We search 9 crystals that contain lithium for one with an effective hole mass of 0.293 mₑ within 0.060 mₑ, calculating the effective hole mass with r2SCAN in the unnamed plane-wave code for one candidate at a time. The following table gives the minimum direct gap of each candidate as obtained in earlier calculations.

| candidate | minimum direct gap (eV) |
|---|---|
| LiTaO3 (R-3c) | 3.8 |
| LiAl2AgSe4 (I-4) | 2.7 |
| LiScO2 (P6_3/mmc) | 4.3 |
| CsLiTaNbO6 (R3m) | 3.3 |
| Li2TaSbO6 (R-3) | 4.1 |
| LiAu7O4 (C2/m) | 0.7 |
| LiAuO (Fddd) | 1.0 |
| NaLiTe (P4/nmm) | 3.0 |
| LiCuS (P6_3/mmc) | 1.3 |

Among crystals that contain lithium, a larger minimum direct gap mostly goes with a larger effective hole mass in earlier results. We use this trend to choose the next candidate. The first candidate, LiTaO3, gives 1.728 mₑ. Being above the target, this points to a crystal with a smaller minimum direct gap, and LiAuO, at 1.0 eV, yields 0.331 mₑ. This crystal therefore matches the target of 0.293 mₑ, and the search stops after two runs.